# Target band gap for HfSn2Se5S (single layer): search over strain along a shortest lattice vector under uniaxial stress

This search targets a band gap of 1.085 eV, within 0.007 eV, for HfSn2Se5S (single layer), varying the strain along a shortest lattice vector under uniaxial stress. All runs use HSE06@PBE in GPAW. The calculations used structures previously relaxed with PBE. Calculations are available only at the following settings: -0.5, 0, +0.5 and +1 %.

The search starts at 0 %, with a result of 0.995 eV. Being too low, and with the direction not yet known from one run, the result calls for a second run at +1 %. This gives 1.083 eV. The result agrees with the target of 1.085 eV within the tolerance, so no further runs were made.